Screening crystals of two elements for a given density

Among 10 crystals of two elements, one with a density of 8.8 g/cm³, within 0.2 g/cm³, is sought. Candidates are calculated one at a time with SevenNet-l3i5 in SevenNet 0.13.0. Known for all candidates is the mean atomic mass, listed here:

```
candidate         mean atomic mass (u)
NiAs (P6_3/mmc)                  66.81
Y2O3 (Pccn)                      45.16
HgTe (rock salt)                164.09
ZrH (P4_2/mmc)                   46.12
KO (P-62m)                       27.55
CoSe (NiAs type)                 68.95
NiRu (P4/mmm)                    79.88
TaSi2 (P6_422)                   79.04
ZrN (rock salt)                  52.62
TiSi2 (fluorite)                 34.68
```

Among crystals of two elements, a higher mean atomic mass mostly goes with a higher density, according to earlier results. The choice of candidate follows this. Y2O3 comes first. Its density is 5.0 g/cm³. The value falls short, so the next candidate has a higher mean atomic mass: NiRu (79.88 u), giving 10.7 g/cm³. A linear estimate puts the target near a mean atomic mass of 68.31 u, so CoSe, the nearest remaining at 68.95 u, comes next. The result is 7.8 g/cm³. The result is too low. Next is TaSi2, whose mean atomic mass is higher at 79.04 u, and it gives 8.9 g/cm³. It is therefore the crystal that was sought, and no further candidates need checking.